Candidates from a set of 8 crystals that contain potassium are calculated in turn, with B3LYP in VASP, until one has a minimum direct gap within 0.10 eV of 4.97 eV. The structures used here are those obtained by relaxation with PBEsol. The mean atomic mass of each candidate is already known and is listed below.

\begin{tabular}{lrr}
\hline
candidate & structure & mean atomic mass (u) \\
\hline
K2PtCl4 & P4/mmm & 59 \\
K4ZnP2 & R-3m & 41 \\
KLaTiO4 & P4/nmm & 41 \\
KC & Immm & 26 \\
K2SiI5Br & I4mm & 91 \\
KSrCO3F & P-6m2 & 29 \\
KC & I4\_1/acd & 26 \\
KSrSiO3F & P-6m2 & 32 \\
\hline
\end{tabular}

For crystals that contain potassium, earlier results indicate that the minimum direct gap is mostly smaller where the mean atomic mass is higher. This serves as a guide.

For the first candidate, K2SiI5Br, the calculated minimum direct gap is 1.23 eV.

Since the value is too low, the search moves to a lower mean atomic mass. K4ZnP2, with 41 u, gives 2.21 eV.

A value below the target calls for a lower mean atomic mass. The choice is KC (I4_1/acd), whose mean atomic mass is 26 u, and its result is 4.97 eV.

The result matches the target of 4.97 eV within the tolerance. This crystal is the one looked for.